ZnSe (zinc blende): adjusting strain along [001] under uniaxial stress to reach a given density

At what strain along [001] under uniaxial stress does the density of ZnSe (zinc blende) reach 5.476 g/cm³, within 0.004 g/cm³? We answer this with LDA calculations in VASP. Calculations can only be run at the following settings: -3, -1.5, 0, +1.5 and +3 %.

At 0 % the result is 5.517 g/cm³. The value so far is too high. Since stretching a crystal usually lowers its density, the next run uses +3 %, which gives 5.476 g/cm³. Close enough to 5.476 g/cm³, so the search is complete.